Finding the biaxial strain in the (001) plane at which CaLiMg2 (P4/mmm) reaches a given maximum zone-centre phonon frequency without LO shift

I looked for the biaxial strain in the (001) plane at which the maximum zone-centre phonon frequency without LO shift of CaLiMg2 (P4/mmm) comes to 273.90 cm⁻¹, within 1.00 cm⁻¹, using PBE in Quantum ESPRESSO. Settings other than 0, +1.2, +2.4 and +3.6 % cannot be run.

The first setting is +1.2 %. The result is 290.70 cm⁻¹.

Since the result is too high and a single run shows no direction, I ran +3.6 % next. It gives 273.96 cm⁻¹.

This meets the target of 273.90 cm⁻¹ within the tolerance, and the search stops after two runs.